Tuning the mean nearest-neighbour distance of Ni3Pt (Cmmm) by varying the shear strain between [010] and [100]

This search looked for the shear strain between [010] and [100] that gave Ni3Pt (Cmmm) a mean nearest-neighbour distance of 2.569 Å, within 0.002 Å. The mean nearest-neighbour distance was calculated with PBE, using SIESTA. For this question, the available settings were 0, +1.5, +3 and +4.5 %, and each run used one of these values.

I started at +4.5 %, which gave 2.541 Å.

With the first result too low at the outermost setting, only one direction was left to search. I then ran +1.5 %, and it gave 2.568 Å. This met the target of 2.569 Å within the tolerance, so the search was complete.